Which strain along the line at right angles to a shortest lattice vector under uniaxial stress gives CdCl2 (single layer) a mean nearest-neighbour distance of 2.661 Å, within 0.001 Å, is the question here, and calculations with SevenNet-0+D3(BJ) in SevenNet 0.13.0 settle it. We restrict the runs to 0, +1, +2 and +3 %, and no intermediate settings are computed.

The search starts at 0 %, where the result is 2.664 Å. With the first run at the edge of the range and its value too high, every remaining candidate lies on one side. The search turns to +1 % and obtains 2.661 Å. The value now falls within the tolerance, which ends the search after two runs.